We searched for the biaxial strain in the (100) plane that brought the band gap of ZnSiAs2 (I-42d) to 0.85 eV, within 0.01 eV, using PBEsol calculations performed with VASP 6.6.1. The grid of settings comprised -3, -2, -1 and 0 % only.

The first run, at 0 %, gave 1.03 eV. The starting run was made at the end of the available range, and its value was too high. Only settings on one side were left, and -2 % was tried next. It gave 0.85 eV. This was within the tolerance, and the search ended.